The question is which biaxial strain in the (001) plane brings the volume per atom of ZrNbN2 (I4_1/amd) to 11.69 Å³, within 0.03 Å³. Each run uses PET-OMAD-S in UPET. The search is limited to runs at 0, +1, +2 and +3 %.

The first run, at 0 %, gives 11.12 Å³. Because stretching a crystal usually gives it more volume, a value that is too low points to +1 %. That setting gives 11.31 Å³. A linear estimate from the last two runs puts the target near +3.0 %. The closest setting, +3 %, yields 11.67 Å³. That is close enough to 11.69 Å³, within tolerance, so no further run is made.